Determination of the pressure at which KLaZr2Se6 (P4/mmm) attains a specified density

Calculations with PET-OMat-S, carried out in UPET, were used to determine the pressure at which the density of KLaZr2Se6 (P4/mmm) equals 5.15 g/cm³ within 0.02 g/cm³. Results exist for the settings 0, 1.5, 3, 4.5 and 6 GPa only. Intermediate settings were not computed.

A first calculation at 3 GPa gives 5.05 g/cm³.

As pressure raises the density, and the value obtained so far was too low, the search continued with 4.5 GPa. The result was 5.15 g/cm³. The search therefore ends, having required two runs in total.